Aim: find the pressure at which TiWC (P3m1) has a minimum optical phonon frequency of 177.81 cm⁻¹ (tolerance 0.60 cm⁻¹). Method: PET-MAD-S 1.6, run in UPET 0.3.1. Calculations are limited to the settings 0, 2.5, 5 and 10 GPa.

The first calculation, at 0 GPa, comes out at 171.23 cm⁻¹. A value below the target at the end of the range leaves only one direction open. The run with 2.5 GPa comes next and gives 174.43 cm⁻¹. A straight line through the last two runs reaches the target at about 5.1 GPa. Nearest available setting is 5 GPa, which gives 177.62 cm⁻¹. Inside the tolerance, so search finished. Total: three runs.

Each of the runs above appears in the following table, in chronological order.

| pressure (GPa) | min. optical phonon at Γ (cm⁻¹) |
|---|---|
| 0 | 171.23 |
| 2.5 | 174.43 |
| 5 | 177.62 |